This part of the work searches over biaxial strain in the (11-20) plane for BaO (NiAs type) until its density matches 6.682 g/cm³ to within 0.008 g/cm³, using LDA calculations in SIESTA 5.4.2. Only -2.4, -1.6, -0.8 and 0 % are open to us as settings for the runs.

Starting from 0 %, we get 6.522 g/cm³. So far the result is too low. Since stretching a crystal usually lowers its density, we moved to -0.8 % next, and that gave 6.577 g/cm³. Drawing a straight line through the last two results puts the target near -2.33 %. We ran the closest available setting, -2.4 %, and got 6.680 g/cm³. We are now within the tolerance of the target, so no further runs are needed. In total the search took three runs.

All runs from this round are collected below, oldest first.

```
strain (%)  density (g/cm³)
0                     6.522
-0.8                  6.577
-2.4                  6.680
```